We want the strain along a shortest lattice vector under uniaxial stress that brings the minimum direct gap of As4Se3S3 (single layer) to 3.317 eV. A deviation of up to 0.010 eV is accepted. The runs use GLLB-SC, in GPAW. The geometries come from an earlier relaxation with PBEsol. The available settings are 0, +1, +2 and +4 %. No others can be run.

Run one, at 0 %, returns 3.245 eV. Starting at an extreme setting gave a value that was too low. Only one direction is now open. The next run uses +1 % and returns 3.315 eV. The target is met, so the search finishes.